The question is which strain along [0001] under uniaxial stress brings the uniaxial stress of CoNi2Pt2Si4 (P3m1) to −0.8 GPa, within 0.2 GPa. Runs with PBEsol in VASP 6.6.1 are used to find it. Runs could be carried out at -1, -0.5, +0.5 and +1 % and at no other setting.

Starting at +1 %, the calculation returns 1.4 GPa. The last result was too high. The correction follows from the fact that more stretching needs more tensile stress. The next run was made at +0.5 %. This gave 0.7 GPa. A linear estimate puts the target at roughly −0.57 %. The nearest setting, −0.5 %, gives −0.9 GPa. The run at −0.5 % gives −0.9 GPa, which meets the target. In total, three runs were needed.